## Target density of ZnCdTe2 (P3m1): search over the biaxial strain in the (0001) plane

At which biaxial strain in the (0001) plane does ZnCdTe2 (P3m1) reach a density of 5.501 g/cm³, within 0.009 g/cm³? This is answered with PBE calculations in SIESTA. Only the settings -2.4, -1.6, -0.8 and 0 % are available for calculation.

The first run, at -0.8 %, gives 5.391 g/cm³. The last result was too low. The relevant physical fact is that stretching a crystal usually lowers its density. Accordingly, -1.6 % was chosen next. This run gave 5.448 g/cm³. A linear estimate from the last two runs places the target near -2.34 %. The run at -2.4 %, the nearest available setting, gives 5.507 g/cm³. The deviation from 5.501 g/cm³ is within the tolerance. In total, the search took three runs.